This search concerns NaLiS2 (P6_3/mmc): which biaxial strain in the (0001) plane gives a mean nearest-neighbour distance of 2.435 Å, within 0.001 Å? Each run is an r2SCAN calculation in VASP. The settings available for the runs are 0, +0.75, +1.5 and +2.25 %, and no others.

First setting: +2.25 %. Result: 2.449 Å.

The value so far is too high. Since stretching a crystal usually moves its atoms apart, we move to +1.5 %, which gives 2.441 Å.

From the last two runs, a linear estimate points to +0.94 %. Rounding to the nearest available setting, we run at +0.75 % and obtain 2.434 Å.

The value lies within the tolerance of the target, so no further runs are needed.